**Search among crystals of space group P-6m2 that contain palladium for a set elastic constant C33**

Among 12 crystals of space group P-6m2 that contain palladium, one with an elastic constant C33 of 363.0 GPa (tolerance 10.0 GPa) is sought. The elastic constant C33 is calculated candidate by candidate using SevenNet-l3i5 in SevenNet.

For reference, the table below lists the volume per atom of every candidate from previous calculations.

```
candidate   volume per atom (Å³)
Ti6PdIr                     16.3
HfPd4Ge                     16.2
Ni5Pd                       11.7
Pd2IrRuGe2                  14.8
EuAl9PdRh                   18.8
EuAl9CoPd                   18.2
PdIrRe6                     14.9
Fe5Pd                       11.8
AgAu2Pd                     17.4
Ni2Pd                       12.5
Zn2AgAuPd2                  15.9
TiPd4Ge                     15.4
```

Earlier results for crystals of space group P-6m2 that contain palladium show that those with a larger volume per atom mostly have a lower elastic constant C33, which guides the choice of candidate. The search starts with EuAl9PdRh, which gives 73.6 GPa. Since this lies below the target, the next candidate is Pd2IrRuGe2, with a smaller volume per atom of 14.8 Å³. It gives 316.0 GPa. The result falls short of the target, so a crystal with a smaller volume per atom is needed. Fe5Pd, with 11.8 Å³, gives 312.6 GPa. For Fe5Pd the result moves away from the target, which shows that the volume per atom does not decide everything. As the result is too low, the search moves to a smaller volume per atom, choosing Ni5Pd (11.7 Å³). This gives 369.5 GPa. The search is complete after four runs, as this is the crystal sought.